Density of states near the Fermi level of Al4Ir2Ru2Mo (P3m1) as a function of strain along [0001] under uniaxial stress

At which strain along [0001] under uniaxial stress does the density of states near the Fermi level of Al4Ir2Ru2Mo (P3m1) reach 0.734 states/eV per atom, within 0.005 states/eV per atom? Calculations with r2SCAN in VASP answer this. The available settings are limited to -1.5, 0, +1.5 and +3 %.

The search starts at +1.5 %, which gives 0.661 states/eV per atom. Too low, but the direction is not yet known, so the next run is at 0 %. It gives 0.690 states/eV per atom. A straight line through the last two runs reaches the target at about -2.3 %. The nearest available setting, -1.5 %, gives 0.731 states/eV per atom. The target of 0.734 states/eV per atom is met within the tolerance, and the search is complete.